The transverse speed of sound of crystals of three elements: a screening study

We search 12 crystals of three elements for a crystal whose transverse speed of sound is 4.070 km/s to within 0.100 km/s. Each candidate is calculated separately with MACE-MPA-0, using MACE. The table gives the known mean atomic mass of every candidate.

| candidate | structure | mean atomic mass (u) |
|---|---|---|
| ZrV3N4 | Pm-3m | 37.51 |
| ErNbO2 | R-3m | 73.04 |
| GaFe3O6 | R3 | 33.33 |
| Ti2NbRu3 | P4/mmm | 81.97 |
| CaMgS2 | R-3m | 32.13 |
| TlCuTe2 | P-4m2 | 130.78 |
| InPt2Ir | P4/mmm | 174.30 |
| Mg5HgO6 | P4/mmm | 34.84 |
| TiCrC | R3m | 37.29 |
| NbCrN2 | P3m1 | 43.23 |
| TaNbN | P4/nmm | 95.95 |
| InAg6Sn | P4/mmm | 110.09 |

We can use a trend from earlier results for crystals of three elements: those with a higher mean atomic mass mostly show a lower transverse speed of sound.

Starting with GaFe3O6, we obtain 3.451 km/s.

Because the last result is too low, the next choice is CaMgS2, a crystal with a lower mean atomic mass (32.13 u). It gives 4.018 km/s.

That is within the tolerance, so the search ends with this crystal.